The density of MgTi2O5 (Cmcm) is to be brought to 3.48 g/cm³, within 0.01 g/cm³. The required biaxial strain in the (001) plane is found by runs with PBE, done in VASP. Calculations can be carried out at 0, +1, +2 and +3 %, and at no other settings.

The first run is made at 0 %. It gives 3.56 g/cm³. +1 % is chosen next. The reason is that the current value is too high and stretching a crystal usually lowers its density. The run at +1 % gives 3.52 g/cm³. A straight line through the last two results points to about +2.0 %. The closest available setting, +2 %, gives 3.48 g/cm³. The tolerance is met, so no further runs are needed.